### Finding a target minimum direct gap among crystals that contain fluorine

Among 12 crystals that contain fluorine, we look for a minimum direct gap of 11.39 eV, within 0.30 eV. Calculations with G0W0@PBE in ABINIT test the candidates one after another. Each crystal structure was first relaxed with PBE, then used in these calculations.

Known beforehand is the mean atomic mass of each candidate:

```
candidate,mean atomic mass (u)
TaInN2F2 (P-4m2),60.3
ScTaN2F2 (P-4m2),48.7
KCdF3 (cubic perovskite),41.7
LiF (rock salt),13.0
SrF2 (fluorite),41.9
InHF2 (P4/mmm),38.5
SrCaF4 (P4/mmm),33.9
ScF3 (ReO3 type),25.5
ZnF2 (rutile),34.5
SbF3 (Fm-3m),44.7
CsPbF3 (cubic perovskite),79.4
CaF2 (Pmc2_1),26.0
```

We can use a trend here. Earlier results for crystals that contain fluorine show that the minimum direct gap is mostly smaller where the mean atomic mass is higher. This points to the next candidate. For ScTaN2F2, the first candidate, the calculation gives 4.06 eV. That is too low. So a crystal with a lower mean atomic mass comes next: LiF, whose mean atomic mass is 13.0 u. It gives 13.30 eV. Draw a straight line through the last two results. It reaches the target near a mean atomic mass of 20.4 u. The closest remaining candidate is ScF3 (25.5 u), which gives 11.45 eV. It meets the tolerance. This crystal is the answer, found after three runs.